Which of these 17 nickel-doped crystals has a maximum gap near the Fermi level of 0.31 eV, within 0.07 eV? We calculate the maximum gap near the Fermi level one candidate at a time with r2SCAN+rVV10 in the unnamed code. Earlier calculations already give the distance to the site's neighbours of each candidate, listed below.

| candidate | crystal structure | defect | mean distance to neighbours (Å) |
|---|---|---|---|
| HfS2 | CdI2 type | Ni-doped, cell of 27 atoms | 2.34 |
| ZnAl2O4 | spinel | Ni-doped, cell of 56 atoms | 1.96 |
| SnS2 | CdI2 type | Ni-doped, cell of 27 atoms | 2.32 |
| HgO | P3_221 | Ni-doped, cell of 24 atoms | 1.94 |
| ZnSnP2 | I-42d | Ni-doped, cell of 40 atoms | 2.23 |
| PbS | rock salt | Ni-doped, cell of 32 atoms | 2.92 |
| Ga4CdO7 | C2/c | Ni-doped, cell of 24 atoms | 1.85 |
| Ba2CuO2F | R-3m | Ni-doped, cell of 42 atoms | 1.75 |
| GeO2 | P3_121 | Ni-doped, cell of 27 atoms | 1.79 |
| LiNbO3 | R-3 | Ni-doped, cell of 40 atoms | 2.11 |
| BaSi2 | Pnma | Ni-doped, cell of 24 atoms | 2.38 |
| AlN | zinc blende | Ni-doped, cell of 54 atoms | 1.94 |
| AlGa3P4 | P-43m | Ni-doped, cell of 32 atoms | 2.26 |
| BaCu2O2 | I4_1/amd | Ni-doped, cell of 30 atoms | 1.81 |
| LiAuF6 | R-3 | Ni-doped, cell of 32 atoms | 1.76 |
| LiTaO3 | R3c | Ni-doped, cell of 40 atoms | 1.90 |
| SiN2 | Pa-3 | Ni-doped, cell of 48 atoms | 1.92 |

Earlier results for nickel-doped crystals show that those with a larger distance to the site's neighbours mostly have a smaller maximum gap near the Fermi level. We use this to guide the choice.

The first candidate is Ni-doped HgO, and it gives 0.73 eV.

To bring the value down to the target, we chose a crystal with a larger distance to the site's neighbours, namely Ni-doped LiNbO3 at 2.11 Å. The result is 2.04 eV.

For Ni-doped LiNbO3 the result moved away from the target, which shows that the distance to the site's neighbours alone does not settle it. The search continues. To bring the value down to the target, we chose a crystal with a larger distance to the site's neighbours, namely Ni-doped PbS at 2.92 Å. The result is 0.32 eV.

With that, we have found the crystal we wanted, and no further candidates need checking.